Which of 9 crystals of space group R32 has a basal-plane product of resistivity and mean free path of 8.218 ×10⁻¹⁶ Ω m², within 0.600 ×10⁻¹⁶ Ω m²? The basal-plane product of resistivity and mean free path is calculated for one candidate at a time with PBE in VASP. Each candidate's volume per atom is known from earlier calculations. The values are:

```
candidate,volume per atom (Å³)
W2MoC3,10.509
ZrBe5,11.690
V3S2,14.373
VCr2N3,8.246
VW2N3,9.816
Ni3S2,13.507
Ti3S2,16.563
Ni3Se2,15.323
VMo2N3,9.690
```

For crystals of space group R32, earlier results give a useful rule: when the volume per atom is larger, the basal-plane product of resistivity and mean free path is mostly larger too. The choice below follows this rule. The first candidate is Ni3S2. Its basal-plane product of resistivity and mean free path comes out as 19.656 ×10⁻¹⁶ Ω m². To lower the result, we choose a smaller volume per atom. The candidate W2MoC3 (10.509 Å³) gives 22.858 ×10⁻¹⁶ Ω m². For W2MoC3, the value went the wrong way, contrary to the rule of thumb. This shows that the volume per atom is not the only factor. We continue. To lower the result, we choose a smaller volume per atom. The candidate VMo2N3 (9.690 Å³) gives 7.811 ×10⁻¹⁶ Ω m². This crystal meets the target of 8.218 ×10⁻¹⁶ Ω m² within the tolerance. The search ends here, after three runs.